# Finding a crystal with a set density among crystals that contain silicon

To find which of 11 crystals that contain silicon reaches a density of 4.81 g/cm³ within 0.10 g/cm³, we ran PBEsol calculations in the unnamed plane-wave code, one candidate at a time.

Each candidate's mean atomic mass was available before the search:

| candidate | structure | mean atomic mass (u) |
|---|---|---|
| SiC | CsCl type | 20.0 |
| Si7C | Cm | 26.1 |
| SiO2 | Pbcn | 20.0 |
| SiGe3 | Cm | 61.5 |
| NbSi | rock salt | 60.5 |
| TiSi2 | Immm | 34.7 |
| Si3P4 | I-43d | 29.7 |
| TaSi2 | I4/mmm | 79.0 |
| SiC3 | Cm | 16.0 |
| Si5Ge | P3m1 | 35.5 |
| SiO | WC type | 22.0 |

We used a trend from earlier results for crystals that contain silicon: those with a higher mean atomic mass mostly have a higher density.

1. The search began with Si3P4. Its density was 2.75 g/cm³.
2. Since the result was too low, we chose SiGe3, with a higher mean atomic mass (61.5 u). Its result was 4.64 g/cm³.
3. The value was below the target. We moved to a higher mean atomic mass and took TaSi2 (79.0 u), which gave 9.11 g/cm³.

The search was closed after three runs without finding a suitable crystal. To reach 4.81 g/cm³, the mean atomic mass would have had to lie between 61.5 u and 79.0 u, going by the rule and the results obtained. The untried candidates all fell outside this range. The closest value recorded was 4.64 g/cm³, for SiGe3.